This search looks for the biaxial strain in the (100) plane that gives SnO (Pmn2_1) a mean nearest-neighbour distance of 2.1424 Å, within 0.0004 Å. All runs use CHGNet 0.3.0+D3(BJ) in the chgnet package. Calculations can be done for -1.5, -1, -0.5 and 0 % and for no other settings.

The first run is at -0.5 %. It gives 2.1461 Å. Stretching a crystal usually moves its atoms apart. The value so far is too high. So -1 % is tried next. It gives 2.1435 Å. The change was in the right direction. A further step to -1.5 % gives 2.1426 Å. The value is within the tolerance. The target was 2.1424 Å. Runs made: three runs.